At what biaxial strain in its plane does the band gap of Mo2SeS3 (single layer) reach 1.779 eV, within 0.010 eV? Calculations with MS2 in GPAW answer this. All structures come from an earlier relaxation with PBEsol. We may pick from -1, -0.5, 0, +0.5 and +1 %. No other setting can be run.

We start at 0 %. The result is 1.726 eV. This falls short of the target. A single point cannot show the way. At -1 %, the second run gives 1.818 eV. Next comes a linear estimate. The last two runs point to about -0.58 %. At -0.5 %, the closest setting, the result is 1.778 eV. The result matches 1.779 eV within the tolerance. We stop here.